### Biaxial strain in the (001) plane needed for a chosen mean nearest-neighbour distance in Al7CuRu8 (I4/mmm)

Target: a mean nearest-neighbour distance of 2.5714 Å for Al7CuRu8 (I4/mmm), within 0.0007 Å. I vary the biaxial strain in the (001) plane and calculate with r2SCAN, using VASP. Runs are possible at 0, +0.5, +1 and +1.5 % only.

At +1.5 % the result is 2.5806 Å.

Current result: too high. Because stretching a crystal usually moves its atoms apart, the next setting is +0.5 %. It gives 2.5715 Å.

This is close enough to 2.5714 Å. The search ends after two runs.